For Rh3Si2 (P-3m1), we look for the biaxial strain in the (0001) plane at which the density comes to 8.638 g/cm³, allowing a deviation of 0.010 g/cm³. Each run uses r2SCAN in the unnamed code. Calculations are available only at the following settings: -2, -1, 0, +1 and +2 %.

We begin at −1 % and obtain 8.852 g/cm³. Physics tells us that stretching a crystal usually lowers its density. With the current value too high, the search moves to 0 %, which gives 8.792 g/cm³. Next, a straight line through the two latest points suggests about +2.6 %. The nearest available choice, +2 %, yields 8.632 g/cm³. With this result inside the tolerance, the search ends after three runs.